Selecting one of the films with (10-11) faces by its density of states near the Fermi level

Aim: to find which of 12 films with (10-11) faces has a density of states near the Fermi level of 0.554 states/eV per atom, within 0.030 states/eV per atom. The density of states near the Fermi level is calculated with PBEsol in GPAW, one candidate at a time. The table below lists the mean nearest-neighbour distance of each candidate, taken from earlier calculations.

| candidate | crystal structure | film | mean nearest-neighbour distance (Å) |
|---|---|---|---|
| Li7Zn2Al6(10-11) | – | 11 Å, Zn at the surface | 2.6836 |
| ZrAl2B6(10-11) | – | 12 Å, Zr at the surface | 1.9089 |
| Al(10-11) | R-3m | 5.8 Å | 2.6229 |
| MgAl2B6(10-11) | – | 12 Å, Mg at the surface | 1.8971 |
| Ta2NbC3(10-11) | P-62m | 10.0 Å | 2.0774 |
| ScB2(10-11) | P6/mmm | 10.7 Å | 1.9825 |
| BaTl2(10-11) | P6_3/mmc | 8.0 Å | 3.2275 |
| Re(10-11) | hcp | 10.5 Å | 2.6493 |
| Y2C(10-11) | R-3m | 9.1 Å | 2.3697 |
| Li3Ga2(10-11) | R-3m | 10.9 Å | 2.6626 |
| AlB2(10-11) | P6/mmm | 18.3 Å | 1.9161 |
| Y(10-11) | hcp | 8.2 Å | 3.3956 |

The choice is guided by earlier results for films with (10-11) faces: in most of them, a larger mean nearest-neighbour distance is accompanied by a higher density of states near the Fermi level. The search starts with Y2C(10-11), which gives 1.041 states/eV per atom. Too high. Moving to a smaller mean nearest-neighbour distance, the search takes AlB2(10-11), whose mean nearest-neighbour distance is 1.9161 Å, and obtains 0.100 states/eV per atom. Estimate (straight line through the last two results): mean nearest-neighbour distance about 2.1349 Å. Nearest remaining: Ta2NbC3(10-11) (2.0774 Å). Result: 0.385 states/eV per atom. Search concluded without a match. On the results so far and the selection rule, the sought crystal should have a mean nearest-neighbour distance between 2.0774 Å and 2.3697 Å, yet none of the remaining candidates falls within that interval. The closest value obtained was that of Ta2NbC3(10-11), at 0.385 states/eV per atom.